## Locating the pressure that yields a desired lattice parameter a for GeSnTe2 (Pmn2_1)

We determine the pressure at which GeSnTe2 (Pmn2_1) attains a lattice parameter a of 4.264 Å to within 0.006 Å, using rev-vdW-DF2 in CP2K 2026.2. The accessible settings are restricted to 0, 1, 2, 3 and 4 GPa.

At 3 GPa, the initial calculation yields 4.293 Å. The value obtained so far is too high. It is known that pressure usually shortens the lattice parameters, so the search moves to 4 GPa and obtains 4.266 Å. The result is close enough to the target of 4.264 Å, so no further runs are needed.